Controlling the volume per atom of BeSiN2 (I-42d) with the strain along [001] under uniaxial stress

Runs with PBEsol in Quantum ESPRESSO were used to locate the strain along [001] under uniaxial stress at which the volume per atom of BeSiN2 (I-42d) equals 8.372 Å³ to within 0.006 Å³. We can run the calculations at -1.2, 0, +1.2 and +2.4 % and at no other setting.

The first run is at 0 % and gives 8.336 Å³. So far the value is too low. The next setting follows from the fact that stretching a crystal usually gives it more volume, which points to +2.4 %. Its result is 8.417 Å³. From the last two runs, a linear estimate lands at about +1.1 %. At +1.2 %, the closest setting available, the result is 8.376 Å³. The search ends at +1.2 %, where the value of 8.376 Å³ meets the target. It needed three runs.